**A wanted surface energy among films that contain aluminium: search notes**

I look among 8 films that contain aluminium for one with a surface energy of 0.72 J/m², to within 0.03 J/m². Each candidate is calculated in turn with CHGNet 0.3.0+D3(BJ) in the chgnet package. From earlier calculations I already have the mean nearest-neighbour distance of each candidate:

| candidate | crystal structure | film | mean nearest-neighbour distance (Å) |
|---|---|---|---|
| AlP(10-10) | wurtzite | 10.1 Å | 2.341 |
| AlSb(110) | zinc blende | 6.6 Å | 2.625 |
| Al2GaAsP2(11-20) | P3m1 | 7.9 Å | 2.345 |
| Ga3AlAs4(11-20) | P3m1 | 10.1 Å | 2.429 |
| TaAlO4(001) | P2/c | 9.8 Å | 1.867 |
| Al4GaAs5(100) | Imm2 | 6.0 Å | 2.426 |
| Al2Ga2SbAsP2(010) | Cm | 4.0 Å | 2.390 |
| AlGa4InN6(010) | Cm | 14.7 Å | 1.924 |

Earlier results for films that contain aluminium show that those with a larger mean nearest-neighbour distance mostly have a lower surface energy. I use this to choose the next candidate.

Run 1 is TaAlO4(001), giving 1.45 J/m². Above target, so I go to Al2Ga2SbAsP2(010), with a larger mean nearest-neighbour distance of 2.390 Å, and get 0.63 J/m². Taking the last two results as a straight line, the target lies at a mean nearest-neighbour distance near 2.333 Å, so I calculate AlP(10-10) (2.341 Å) next: 0.73 J/m². That is within tolerance: AlP(10-10) gives 0.73 J/m². Total: three runs.